### Search over shear strain between [1-100] and [11-20] for a target minimum direct gap in ZnS (wurtzite)

Calculations with r2SCAN+D3(BJ) in GPAW are used to find the shear strain between [1-100] and [11-20] at which the minimum direct gap of ZnS (wurtzite) equals 2.82 eV to within 0.01 eV. Runs can only be made at the following settings: 0, +1.2, +2.4 and +3.6 %.

The initial calculation is made at 0 % and returns 2.88 eV.

With +2.4 %, the next run gives 2.82 eV. This follows from the first run, which used the outermost setting and returned a value that was too high, so only one side of the range was left to search.

This agrees with the target within tolerance, which ends the search.